C (diamond): setting the maximum zone-centre phonon frequency without LO shift by shear strain between [001] and [110]

The task is to find the shear strain between [001] and [110] at which the maximum zone-centre phonon frequency without LO shift of C (diamond) reaches 1444.67 cm⁻¹, within 2.00 cm⁻¹. We answer this with HISS calculations in the unnamed code. The settings we are able to run are 0, +1.12, +2.25 and +3.38 %, and no others.

At 0 %, our first calculation gives 1430.40 cm⁻¹. The first run used the setting at one end of the range, and its result was too low. That leaves only the settings on one side, so the next run uses +1.12 %, which gives 1444.85 cm⁻¹. That falls within the tolerance, so the search is finished.